We used GPAW 26.7.0 with PBE to work out which thickness of a film with (001) faces gave NbW (P2_1/m) a mean nearest-neighbour distance of 2.7209 Å, allowing 0.0060 Å either way. Only the settings 5.3, 10.6, 15.9 and 21.2 Å are admissible for the calculations.

At 21.2 Å, the starting point, the calculation gave 2.7347 Å.
That first run, at the outermost setting, gave a value that was too high. Nothing lay past it, so we went the other way to 15.9 Å, and the result was 2.7194 Å.
That was within the tolerance, so we stopped there.